Which pressure gives Ge6O (P-31m) a volume per atom of 16.000 Å³? The tolerance is 0.100 Å³. Runs with PBEsol in GPAW settle this. Only the settings 0, 5, 10 and 20 GPa are available for runs.

The first run, at 0 GPa, gives 16.911 Å³. The result up to now is too high. The relevant fact is that pressure lowers the volume per atom. This points toward 5 GPa. At 5 GPa the value is 16.001 Å³. The result matches the target of 16.000 Å³ within the tolerance. The search stops after two runs.